Search over biaxial strain in the (001) plane for a chosen maximum atomic spin moment of Mn4Te3Se (P4mm)

This section looks for the biaxial strain in the (001) plane that gives Mn4Te3Se (P4mm) a maximum atomic spin moment of 3.40 μB, within 0.01 μB. All runs use LDA in GPAW. A prior relaxation with rev-vdW-DF2 provided the structures for these calculations. Calculations are available only at -1, -0.5, 0, +0.5 and +1 %.

Run 1 is at 0 % and gives 3.38 μB.
The value so far is below the target. The direction of change is not yet known. A second run at +0.5 % gives 3.40 μB.
The tolerance is met. The search took two runs in total.